Here is our question. Which of 9 crystals of space group P-43m has a Young's modulus of 172 GPa, within 8 GPa? We calculate the Young's modulus for one candidate at a time, using r2SCAN in the unnamed code. We already know the volume per atom for every candidate from earlier calculations. Here they are.

| candidate | volume per atom (Å³) |
|---|---|
| Si7Ge | 20.442 |
| Ag4Br3Cl | 29.507 |
| Zn3CdO4 | 12.800 |
| Na3CuI4 | 39.372 |
| Y3GaN4 | 16.377 |
| SiGe4Sn3 | 26.700 |
| Ti4Ni3PtGe4 | 15.512 |
| Si5Sn3 | 25.259 |
| Al4PN3 | 12.599 |

Earlier results for crystals of space group P-43m show a trend. Those with a larger volume per atom mostly have a lower Young's modulus. We use this to guide our choice. First we calculate Ag4Br3Cl. The result is 6 GPa. This falls short of the target. Next we look for a smaller volume per atom. We take Zn3CdO4, whose volume per atom is 12.800 Å³. It yields 88 GPa. This result is too low. So we pick a crystal with a smaller volume per atom. We choose Al4PN3, whose volume per atom is 12.599 Å³. It gives 241 GPa. After three runs, the search has not found the crystal it was looking for. The search rule and the results so far both point to a volume per atom between 12.599 Å³ and 12.800 Å³. We checked the remaining candidates against this range. None of them falls inside it. For comparison, the closest result was 241 GPa, for Al4PN3.